Candidates: 9 films with (001) faces. Target ionisation energy: 4.79 eV, within 0.10 eV. Method: PBEsol in GPAW, one candidate at a time.

The table lists the mean nearest-neighbour distance for each candidate. The values come from earlier calculations.

| candidate | crystal structure | film | mean nearest-neighbour distance (Å) |
|---|---|---|---|
| CsBSe3(001) | P2_1/c | 8.9 Å | 2.3252 |
| SrS(001) | rock salt | 9.0 Å | 2.9596 |
| ZrGeO4(001) | I4_1/a | 7.9 Å | 1.8442 |
| BaSe(001) | rock salt | 13.1 Å | 3.2251 |
| GeTe(001) | rock salt | 4.3 Å | 2.7555 |
| OsSe2(001) | Pa-3 | 5.9 Å | 2.3954 |
| TlHgSe(001) | – | 7 Å, Tl at the surface | 2.9117 |
| SrF2(001) | Pnma | 3.7 Å | 2.3612 |
| NiWO4(001) | P2/c | 9.8 Å | 1.8464 |

For films with (001) faces, mean nearest-neighbour distance and ionisation energy tend to move in opposite directions. Earlier results show a larger mean nearest-neighbour distance mostly paired with a lower ionisation energy. This steers the choice.

Candidate one is GeTe(001). Result: 4.36 eV.

That is too low. The next candidate has a smaller mean nearest-neighbour distance: OsSe2(001), at 2.3954 Å. It gives 4.81 eV.

This is the crystal that was looked for. The search took two runs.